**A survey of films with (010) faces for a target ionisation energy**

To identify, among 12 films with (010) faces, a crystal with an ionisation energy of 6.110 eV to within 0.100 eV, LDA calculations in CP2K are carried out for one candidate after another. The crystal structures had previously been relaxed with PBEsol.

Earlier calculations give the band gap of each candidate, as listed in the table below.

```
candidate        crystal structure                    film  band gap (eV)
Sc3AlN4(010)                  C2/m                   4.6 Å           0.30
ZnGeN2(010)                 P2_1/c                   6.4 Å           1.61
ZrTiO4(010)                     Pc                  14.9 Å           2.88
GaAl3N4(010)                    Cm                   6.3 Å           2.57
Si2Ge3Sn(010)                 Imm2        18.2 Å, H-capped           0.50
Ge5Te2Se2S(010)                 Cm                   8.0 Å           0.71
Ga2In2BiP3(010)                 Cm                  10.2 Å           0.63
Ge3TeSeS(010)                   Cm                   7.9 Å           0.76
TiO2(010)                     Pbca                   4.6 Å           3.31
Cu2BrCl(010)                Pmc2_1                   6.6 Å           1.36
NaBS2(010)                  P2_1/c                   8.2 Å           2.04
YGa2InN4(010)                    –  12 Å, Y at the surface           0.70
```

Which candidate to try is decided with reference to films with (010) faces, for which earlier work shows that a larger band gap is mostly accompanied by a higher ionisation energy. The calculation for TiO2(010), the first candidate, yields 8.435 eV. The next candidate, ZnGeN2(010), has a smaller band gap, namely 1.61 eV, since the last result was too high. Its value is 6.124 eV. ZnGeN2(010) meets the target with 6.124 eV, after two runs.